Using PBEsol in Quantum ESPRESSO 7.5, we calculate the volume per atom of Si3N4 (P6_3/m) at several settings of the pressure, looking for the one that gives 10.378 Å³ within 0.020 Å³. Runs are available at 0, 2.5, 5 and 7.5 GPa and at no other settings.

A first calculation at 0 GPa yields 10.479 Å³. Our current value is too high. Because pressure lowers the volume per atom, the next run uses 2.5 GPa, and the result is 10.373 Å³. We are now close enough to the target of 10.378 Å³, and the search is complete after two runs. Exactly 10.378 Å³ would come at roughly 2.38 GPa, as interpolation between the runs shows.